### The biaxial strain in the (0001) plane at which KNbO3 (R3m) reaches a target band gap

This section describes how I searched for the biaxial strain in the (0001) plane at which the band gap of KNbO3 (R3m) equals 2.30 eV within 0.02 eV, with calculations at the PBEsol level in CP2K. Only -2, -1, 0, +1 and +2 % can be used as settings.

I started at −1 %, which gives 2.08 eV.

The value is too low. Since one run alone does not indicate the direction, I tried +1 % next and obtained 2.22 eV.

Drawing a straight line through the two most recent results puts the target at roughly +2.1 %. The nearest setting I can use is +2 %. It gives 2.30 eV.

This is within the tolerance of the target, so I stopped the search here.

Below, each run mentioned in the text appears in the order in which I performed it.

```
strain (%),band gap (eV)
-1,2.08
1,2.22
2,2.30
```